We look for the pressure at which TaW2Mo2C5 (P3m1) has a mean nearest-neighbour distance of 2.1969 Å, within 0.0006 Å, and run PBE calculations in the unnamed plane-wave code to find it. For this question, the data set offers runs at 0, 1.5, 3, 4.5 and 6 GPa and nowhere else.

We start at 0 GPa and obtain 2.2011 Å. The current value is too high, and pressure usually brings the atoms closer together. The search therefore continues with 1.5 GPa, where it finds 2.1982 Å. The last step goes the right way but not far enough, so the next run moves on to 4.5 GPa. It gives 2.1924 Å. The runs at 1.5 GPa and 4.5 GPa enclose the target. A run at 3 GPa, between the two, yields 2.1953 Å. No setting meets the target. The results at 1.5 GPa and 3 GPa, two neighbouring settings, bracket 2.1969 Å, but neither lies within the tolerance. The closest is 1.5 GPa, with 2.1982 Å, and a straight line between the two results reaches the target at about 2.2 GPa.